## Screening crystals that contain indium for a target band gap

The aim is to find, among 12 crystals that contain indium, one with a band gap of 1.18 eV, to within 0.10 eV. The band gap is calculated with r2SCAN in GPAW 26.7.0, one candidate at a time. All structures were relaxed with LDA before these calculations. Listed below is the mean atomic mass of each candidate, known beforehand.

| candidate | structure | mean atomic mass (u) |
|---|---|---|
| InAlN2 | R3m | 42 |
| InIrBi | half-Heusler | 172 |
| GaIn5P6 | Pm | 69 |
| GaInBiAs | P3m1 | 117 |
| GaInP2 | P-4m2 | 62 |
| AlGa2InO6 | R3 | 38 |
| ScInN2 | Pmmn | 47 |
| Al5InPN5 | P3m1 | 29 |
| Al3InN4 | Pm-3m | 31 |
| In3AsPN | P3m1 | 77 |
| InP | wurtzite | 73 |
| AlGa6InAs6P2 | Cm | 67 |

Among crystals that contain indium, a higher mean atomic mass has mostly gone with a smaller band gap in earlier results. The choice follows this.

A first calculation, for GaInBiAs, gives 0.00 eV.

That is too low. The next candidate has a lower mean atomic mass: In3AsPN (77 u), which gives 0.00 eV.

Too low, so the search moves to a lower mean atomic mass and takes AlGa2InO6, with 38 u. The result is 3.62 eV.

Drawing a straight line through the last two points gives a mean atomic mass of roughly 64 u. Nearest among the rest is GaInP2 (62 u), yielding 1.57 eV.

By a linear estimate, the target corresponds to a mean atomic mass of about 67 u. Of the remaining candidates, AlGa6InAs6P2 is closest at 67 u. Its result is 1.23 eV.

The search ends with this crystal, which meets the target after five runs.